The aim is to find the pressure giving ZrHfCl8 (P2) a band gap of 3.631 eV, accurate to 0.030 eV. Each run is a PBE+D3(BJ) calculation in VASP. We can run calculations at 0, 2, 4 and 8 GPa and at no other settings.

We start at 2 GPa, which gives 3.380 eV.

Too low, then, and with one run there is no telling which direction helps. A run at 0 GPa follows and yields 3.611 eV.

The result lies within the tolerance, which ends the search after two runs.